We seek the strain along [100] under uniaxial stress at which BN (Fmm2) has a band gap of 4.969 eV (tolerance 0.004 eV). The band gap is calculated with G0W0@PBE, using VASP 6.6.1. All structures were first relaxed using rev-vdW-DF2. Calculations can only be run at the following settings: -2.4, -1.2, 0, +1.2 and +2.4 %.

Starting at 0 %, the calculation gives 4.996 eV. The value is above the target. With a single run the direction is unknown, so we try +1.2 %, which gives 5.011 eV. A straight line through the two latest results meets the target near -2.2 %, so the next run is at -2.4 %: 4.928 eV. The results at -2.4 % and 0 % bracket the target. At -1.2 %, between them, we obtain 4.971 eV. That is close enough to the target, so we stop here.